Which strain along [001] under uniaxial stress gives VWN2 (Pmm2) a mean nearest-neighbour distance of 2.125 Å, within 0.001 Å? Runs with PBE in SIESTA 5.4.2 settle it. Runs can be done only at -2.4, -1.6, -0.8 and 0 %.

Starting point: 0 %, giving 2.130 Å. So far the result is too high, and stretching a crystal usually moves its atoms apart. The search therefore moves to -0.8 % and obtains 2.125 Å. The result is close enough to 2.125 Å, and the search ends here.